Question: at which biaxial strain in the (0001) plane does the mean nearest-neighbour distance of Al5InN6 (P3m1) reach 1.8984 Å, within 0.0006 Å? Calculations with PET-MAD-S 1.6 in UPET 0.3.1 are used to find out. Calculations are limited to -3, -2, -1 and 0 %.

First run at 0 %: 1.9057 Å. So far the value is too high. Known from physics: stretching a crystal usually moves its atoms apart. Next run uses -1 % and gives 1.9021 Å. Drawing a straight line through the two latest results points to roughly -2.0 %. At -2 %, the nearest setting, the value is 1.8981 Å. Close enough to 1.8984 Å. Stopped after three runs.

All runs described above are listed below in the order they were made.

| strain (%) | mean nearest-neighbour distance (Å) |
|---|---|
| 0 | 1.9057 |
| -1 | 1.9021 |
| -2 | 1.8981 |